We searched for the biaxial strain in the (0001) plane that gave TiRuO3 (R3c) a band gap of 0.470 eV, within 0.010 eV. The calculations used r2SCAN in VASP 6.6.1. The answer had to come from runs at -3, -2, -1 and 0 %. Those were the only settings allowed.

The search began at 0 %, which gave 0.636 eV. The first run had used the setting at one end of the range. Its result was too high. Only settings on one side were left. The next was -1 %. It gave 0.543 eV. A straight line through the last two runs reached the target at about -1.8 %. The nearest available setting was -2 %. It gave 0.474 eV. This was within the tolerance. The search stopped.